Target band gap of Mg2ZnO3 (Immm) and the corresponding thickness of a film with (001) faces

At what thickness of a film with (001) faces does Mg2ZnO3 (Immm) have a band gap of 1.31 eV, within 0.04 eV? This is determined by calculation, using PBEsol in VASP 6.6.1. The geometries used here are those obtained from an earlier relaxation with PBE. Only the settings 4.5, 9.1, 13.6 and 18.1 Å are available for calculation.

A first calculation at 18.1 Å yields 1.45 eV. Because the first setting was at the edge of the range and its value was too high, the remaining settings all lie in one direction. 13.6 Å follows and returns 1.39 eV. The step helped but did not go far enough. The next run, at 9.1 Å, gives 1.30 eV. The value falls within tolerance, which concludes the search after three runs.

The runs described above are listed below in the order in which they were carried out.

| thickness (Å) | band gap (eV) |
|---|---|
| 18.1 | 1.45 |
| 13.6 | 1.39 |
| 9.1 | 1.30 |